**Screening films that contain zinc for a specified surface energy**

With SevenNet-0+D3(BJ) in SevenNet, 10 films that contain zinc are calculated one at a time until a surface energy within 0.030 J/m² of 0.696 J/m² is found. Earlier calculations give the following values of mean nearest-neighbour distance for the candidates.

| candidate | crystal structure | film | mean nearest-neighbour distance (Å) |
|---|---|---|---|
| ZnHg2Te2Se(100) | I-4m2 | 6.7 Å | 2.641 |
| Mg2ZnO3(001) | Immm | 9.1 Å | 2.049 |
| ZnCdTeSe(11-20) | R3m | 6.6 Å | 2.523 |
| Sr2ZnBiP(010) | P2_1/m | 6.7 Å | 2.650 |
| ZnO(110) | zinc blende | 8.1 Å | 1.939 |
| Zn6Te5Se(100) | C2 | 12.7 Å | 2.548 |
| Zn5Te2Se2S(11-20) | R3m | 6.1 Å | 2.434 |
| MgZn2O3(100) | Cmc2_1 | 14.6 Å | 1.957 |
| ZnTe(10-10) | wurtzite | 14.8 Å | 2.607 |
| Mg2ZnCdS4(11-20) | P3m1 | 10.1 Å | 2.384 |

Earlier results for films that contain zinc show that those with a larger mean nearest-neighbour distance mostly have a lower surface energy. This guides the choice of candidates.

First to be calculated is MgZn2O3(100), with 1.238 J/m². This is too high, so a crystal with a larger mean nearest-neighbour distance is taken next: Mg2ZnCdS4(11-20), with 2.384 Å. It gives 0.707 J/m². That identifies the crystal in question, and the search stops here.